A step-by-step search among crystals that contain indium for a target band gap

Our task is to find a crystal. It should have a band gap of 2.26 eV, within 0.04 eV. The candidates are 9 crystals that contain indium, and we calculate them one by one with MS2 in GPAW. The crystal structures were relaxed before these calculations. This was done with another method, PBEsol.

Here are the candidates with their mean atomic mass. These values are known in advance.

```
candidate     structure  mean atomic mass (u)
GaIn3O6              R3                    51
ScInN2             R-3m                    47
AlIn3As4           P3m1                    84
Al2In3BSb3P3       P31m                    72
InAlSb2          Pmn2_1                    96
In2Te3             Imm2                   122
GaInP2           Pmn2_1                    62
AlGa2InAs4           Pm                    73
InI                Cmcm                   121
```

For crystals that contain indium, a higher mean atomic mass mostly goes with a smaller band gap. Earlier results show this. It helps us pick the next candidate.

The first candidate is GaInP2. Its band gap comes out as 1.56 eV.

The target is higher than this. We move to a crystal with a lower mean atomic mass. That is ScInN2, at 47 u. The result is 2.25 eV.

This crystal is the one we wanted. The search ends after two runs.